For CdS (zinc blende), we seek the share of Cd replaced by Mg at which the Debye temperature equals 307.42 K within 7.00 K, using PBEsol0 calculations in VASP. For reference, the available settings are 0, 25, 50, 75 and 100 %, and no others.

A first run is made at 0 %. The result is 227.22 K. Since the first run already used the outermost setting and fell short, only one side of the range is left to try. With 25 %, the value comes out at 246.74 K.

That was a step in the right direction, though too short. At 50 %, further along, the result is 273.01 K. A linear estimate based on the two most recent runs points to about 83 %. Running at the nearest setting, 75 %, gives 310.43 K. This falls within the tolerance, so the search is complete.